Screening of films that contain silicon for a target ionisation energy

The aim was to identify, among 12 films that contain silicon, a crystal whose ionisation energy equals 5.62 eV to within 0.08 eV. Calculations at the r2SCAN level were run with VASP 6.6.1 for one candidate at a time.

Values of band gap from earlier calculations are collected below for all candidates.

```
candidate,crystal structure,film,band gap (eV)
Si5Ge(100),Imm2,"3.9 Å, H-capped",2.3
Si2N2O(110),Cmc2_1,9.4 Å,4.2
SiN2(110),Pa-3,4.7 Å,0.2
MgSiN2(010),Pna2_1,9.7 Å,3.5
Si3Cl(111),–,"9 Å, H-capped, Cl at the surface",1.2
Si3Ge(110),Pmma,"6.9 Å, H-capped",2.1
SiGeSn2(11-20),P3m1,"4.2 Å, H-capped",2.5
SiGe5(010),Imm2,"18.2 Å, H-capped",0.9
Si5Sn(010),Imm2,"17.8 Å, H-capped",0.7
Cu2SiSeS2(010),Imm2,16.5 Å,0.6
CdSiTeC(11-20),R3m,7.8 Å,0.9
Si3N4(0001),P6_3/m,5.9 Å,2.8
```

Earlier results for films that contain silicon show that those with a larger band gap mostly have a higher ionisation energy. This is used to guide the choice of candidates.

1. For Si5Sn(010), calculated first, the result was 4.37 eV.
2. A result below the target was obtained, so Si3N4(0001) was selected, having a larger band gap of 2.8 eV. The calculation gave 6.36 eV.
3. A linear estimate from the last two results placed the target at a band gap of about 2.0 eV. The nearest candidate left was Si3Ge(110) (2.1 eV), which gave 5.58 eV.

This crystal is therefore the one that was sought, and the search is ended.